The question addressed is which of 15 crystals that contain carbon has a minimum optical phonon frequency of 48.6 cm⁻¹, within 4.0 cm⁻¹. The minimum optical phonon frequency is calculated one candidate at a time with MACE-MPA-0 in MACE.

For each candidate, the bulk modulus has been determined in earlier calculations. These values are collected in the table below.

```
candidate,structure,bulk modulus (GPa)
Si7Ge3C4,Imm2,121.69
SiGePbC,P3m1,65.71
MoSiC2,R3m,164.67
Si3Ge5C2,R3m,77.78
Si7GeC8,R3m,209.56
Zr5Al2C3,R-3m,154.64
ZrSi5SnC5,Cm,144.01
TaW4C5,P-6m2,456.21
CrFeB7C,Pm,246.32
PrMn2Ge2C,P4/mmm,119.10
Nb3Si4Ge2C5,Cm,125.64
RuMoSiC,P3m1,214.39
HfNb4C5,R-3m,319.77
Zr5C2O3,R-3m,224.03
NbCrSiC,Pmm2,215.30
```

In choosing candidates, use is made of earlier results for crystals that contain carbon, in which a higher minimum optical phonon frequency was mostly found where the bulk modulus was higher.

1. A first calculation was made for NbCrSiC, giving 120.4 cm⁻¹.
2. That is too high, so the next candidate should have a lower bulk modulus: Si3Ge5C2, with a bulk modulus of 77.78 GPa. It gives 40.7 cm⁻¹.
3. The value is too low. The search moves to a higher bulk modulus. For Si7Ge3C4, with 121.69 GPa, the result is 71.3 cm⁻¹.
4. The last result lies above the target, which points to a crystal with a lower bulk modulus. PrMn2Ge2C, at 119.10 GPa, produces 47.9 cm⁻¹.

With this result, the crystal sought is identified, and the search is stopped.